We want the biaxial strain in the (0001) plane at which the phonon-limited electron mobility at 300 K in the strained plane of Al2GaN3 (P3m1) reaches 467.33 cm²/(V s), within 4.00 cm²/(V s). PBEsol calculations in Quantum ESPRESSO 7.5 answer this. The mobility also draws on other calculations: HSE06 bands from VASP, and GGA electron–phonon couplings from Quantum ESPRESSO. We restrict the search to the settings we can compute, which are -3, -2, -1 and 0 %.

Run one uses −2 % and yields 427.20 cm²/(V s). The result lies too low. A single run cannot show the trend. We test −1 % and get 453.48 cm²/(V s). The change helps, but too little. The next run goes further, to 0 %, and yields 475.41 cm²/(V s). Two neighbouring settings, −1 % and 0 %, enclose the target of 467.33 cm²/(V s). Still, both results miss the tolerance, and no setting lies between them. We take 0 % as the closest, at 475.41 cm²/(V s). The straight-line estimate for the target is about −0.4 %.